Search over pressure for a target volume per atom in BaSrZr2O6 (P4/mmm)

The following runs, performed with PBE in VASP, seek the pressure that brings the volume per atom of BaSrZr2O6 (P4/mmm) to 14.66 Å³, with a tolerance of 0.03 Å³. Calculations are available only at the following settings: 0, 2, 4, 6 and 8 GPa.

The initial setting is 0 GPa, and the corresponding result is 14.87 Å³.

So far the result is too high. It is known that pressure lowers the volume per atom. The search therefore moves to 2 GPa, which yields 14.68 Å³.

With this result inside the tolerance, the search is complete after two runs.